### Lattice parameter a of TiMo2 (Fmmm) and the share of Ti replaced by Zr required for a given value

Which share of Ti replaced by Zr gives TiMo2 (Fmmm) a lattice parameter a of 3.161 Å, to a tolerance of 0.001 Å? Runs with EAM in LAMMPS settle the question. Runs can be performed only at 0, 8.33, 12.5 and 25 %.

At 12.5 %, the starting point, the result is 3.165 Å.

The result lies above the target. To learn which way to go, a second calculation is made at 25 %, giving 3.174 Å.

From the last two runs, a linear estimate puts the target at about 6.9 %. At 8.33 %, the nearest setting to this, the result is 3.162 Å.

That result lies within the tolerance, and the search is complete.